The question here is which thickness of a film with (110) faces brings the minimum direct gap of ZnTe (zinc blende) to 1.787 eV, within 0.020 eV. I ran PBE in GPAW 26.7.0 to find it. The available runs cover 6.6, 10.9, 15.3 and 19.7 Å and nothing in between.

The first run, at 15.3 Å, gives 1.500 eV. That is too low, and one run does not tell me which way to go, so I try 6.6 Å next. It gives 1.791 eV. That is close enough, so no further runs were needed.